Screening crystals of space group P-6m2 that contain tin by maximum zone-centre phonon frequency without LO shift

Among 14 crystals of space group P-6m2 that contain tin, we look for a maximum zone-centre phonon frequency without LO shift of 305 cm⁻¹ with a tolerance of 6 cm⁻¹. The maximum zone-centre phonon frequency without LO shift of each candidate is calculated with PET-OMat-S in UPET 0.3.1, one at a time.

Earlier calculations give the bulk modulus of each candidate, as listed below.

| candidate | bulk modulus (GPa) |
|---|---|
| Y2MgSnS6 | 63.0 |
| Cr4AlSnC2 | 142.4 |
| Ti6GaSn | 113.8 |
| CuAgSn2 | 60.1 |
| Mn6AlSn | 92.3 |
| Cr3Fe3Sn2 | 119.3 |
| ZrCo6Ge5Sn | 162.0 |
| InCu9Sn2 | 85.6 |
| InCu2Sn | 72.2 |
| Cu2SnBi | 72.8 |
| ScMn6Si3Sn3 | 113.8 |
| NiCuSn2 | 90.2 |
| Cs2SnPCl | 17.9 |
| Mn6GaSn | 79.7 |

Among crystals of space group P-6m2 that contain tin, a higher bulk modulus mostly goes with a higher maximum zone-centre phonon frequency without LO shift, as earlier results show. We use this to choose among the candidates.

First, Cr4AlSnC2 is calculated. The result is a maximum zone-centre phonon frequency without LO shift of 636 cm⁻¹. This is too high, so the next candidate should have a lower bulk modulus. We take Cs2SnPCl, whose bulk modulus is 17.9 GPa. It gives 212 cm⁻¹. From the last two results, a straight line points to a bulk modulus near 45.2 GPa. CuAgSn2 is nearest among those left, with 60.1 GPa, and gives 200 cm⁻¹. CuAgSn2 gives a result further from the target, although the rule of thumb suggested otherwise. Other factors besides the bulk modulus play a role. The search continues. To raise the result, we choose a higher bulk modulus. The candidate Mn6AlSn (92.3 GPa) gives 302 cm⁻¹. This crystal meets the target of 305 cm⁻¹ within the tolerance. The search ends here, after four runs.